We searched for the biaxial strain in the (0001) plane at which the minimum direct gap of ZrSnSe3S (P3m1) equals 0.819 eV to within 0.009 eV. All runs used PBE+D3(BJ) as implemented in GPAW 26.7.0. The calculations are limited to -1, 0, +1 and +2 %.

The initial run at +2 % resulted in 0.997 eV. Starting at the limit of the range, the first run gave too high a value. The remaining settings all lie on one side of it. Of these, 0 % comes next. Its run gives 0.889 eV. A straight line through the last two runs reaches the target at about -1.3 %. The nearest available setting is -1 %, which gave 0.815 eV. This lies within the tolerance of the target value. No further runs are needed.